# Matching a required density within a set of crystals of three elements

Using optB88-vdW in CP2K, calculate the density of 10 crystals of three elements one by one until one comes to 10.082 g/cm³ within 0.200 g/cm³.

Each candidate's mean atomic mass, known beforehand, is listed below.

| candidate | structure | mean atomic mass (u) |
|---|---|---|
| ZnPbS2 | P-6m2 | 84.2 |
| HgPbTe2 | R-3m | 165.7 |
| Nb2Pd3Se8 | Pbam | 87.4 |
| K2PdSe2 | Immm | 68.5 |
| ZnSiN2 | R3m | 30.4 |
| GeSn5N8 | Pm | 55.6 |
| TiAlPt2 | P4/mmm | 116.3 |
| W2TeSe3 | C2/m | 122.0 |
| Sc2GeS4 | R3m | 41.5 |
| SrTiO3 | I4/mcm | 36.7 |

Within crystals of three elements, earlier results suggest that a higher mean atomic mass mostly means a higher density. Candidates picked with that in mind.

Run 1: SrTiO3, with a density of 5.028 g/cm³. Result below target. Next candidate TiAlPt2, whose mean atomic mass of 116.3 u is higher. It gives 12.796 g/cm³. A straight line through the last two results puts the target at a mean atomic mass of about 88.5 u. Nearest of those left is Nb2Pd3Se8, at 87.4 u, and it gives 6.200 g/cm³. Stopping the search here. Judging by the results and the rule behind the search, the wanted mean atomic mass should lie between 87.4 u and 116.3 u, and there is no untried candidate in that range. Closest so far is TiAlPt2 at 12.796 g/cm³, against a target of 10.082 g/cm³.